SrTiO3 (cubic perovskite): finding the strain along [001] under uniaxial stress that gives a target mean nearest-neighbour distance

The aim is to find the strain along [001] under uniaxial stress at which the mean nearest-neighbour distance of SrTiO3 (cubic perovskite) reaches 2.1200 Å, within 0.0005 Å. Calculations with rigid-ion Morse in LAMMPS 22 Jul 2025 are used to answer this. Runs can be performed at -1.5, -1, -0.5 and 0 %, and at no settings in between.

The first run, at 0 %, gives 2.1238 Å.

At this point the result is too high. It is known that stretching a crystal usually moves its atoms apart. This points the search toward -1 %, where the value is 2.1168 Å.

A straight line through the last two runs reaches the target at about -0.54 %. The nearest available setting is -0.5 %, which gives 2.1203 Å.

This is within the tolerance of the target, so the search ends here.

For reference, the runs described so far are listed below in the order of calculation.

| strain (%) | mean nearest-neighbour distance (Å) |
|---|---|
| 0 | 2.1238 |
| -1 | 2.1168 |
| -0.5 | 2.1203 |